### Screening point defects in crystals that contain oxygen for a set change in volume per atom

Which of 12 point defects in crystals that contain oxygen has a change in volume per atom of -0.8 %, within 0.1 %? We calculate the change in volume per atom of one candidate at a time with r2SCAN+D3(BJ) in the unnamed code.

The table below shows the distance to the site's neighbours of every candidate, taken from earlier calculations.

```
candidate   crystal structure                      defect  mean distance to neighbours (Å)
Ba3SrTa2O9             P6_3/m  Se-doped, cell of 30 atoms                             2.79
Ta2O5                    C2/c                    12.5% Ir                             1.96
LiTaO3                    R3c  Cd-doped, cell of 40 atoms                             2.34
CaZnC2O6                  R-3   B-doped, cell of 40 atoms                             1.36
AgNO2                    Imm2   C-doped, cell of 32 atoms                             1.24
ScTaO4                   P2/c                      25% Hf                             2.08
V2O5                     Pmmn  Zr-doped, cell of 28 atoms                             2.07
SrSiO3       cubic perovskite  Se-doped, cell of 40 atoms                             2.33
HfO2                   Pca2_1   F-doped, cell of 24 atoms                             2.27
SrO2                     Cmcm  La-doped, cell of 36 atoms                             2.48
BaTiO3                   Amm2  Mo-doped, cell of 40 atoms                             2.02
MgTa2O6                Pmn2_1   P-doped, cell of 36 atoms                             2.45
```

In earlier results for point defects in crystals that contain oxygen, candidates whose distance to the site's neighbours is larger mostly have a change in volume per atom that is larger. This guides which one the search tries.

For F-doped HfO2, the first candidate, the calculation returns 1.0 %. To bring the value down, we try Mo-doped BaTiO3, with a distance to the site's neighbours of 2.02 Å, which is smaller. It returns -0.3 %. The last two results, joined by a straight line, suggest a distance to the site's neighbours of about 1.92 Å. Among those left, Ta2O5 with 12.5% Ir (1.96 Å) fits best. Its result is -0.8 %. That matches the target of -0.8 %, and the search ends after three runs.